A sequence of runs with PBEsol in VASP is carried out to identify the pressure at which the volume per atom of Mg (hcp) equals 22.515 Å³ within 0.050 Å³. The settings considered here are restricted to 0, 0.5, 1 and 2 GPa.

The first run, at 0.5 GPa, yields 22.198 Å³.

It is known that pressure lowers the volume per atom. With the current value too low, the calculation was therefore repeated at 0 GPa, which yielded 22.485 Å³. The target is thus reached within the tolerance, and the search was completed after two runs.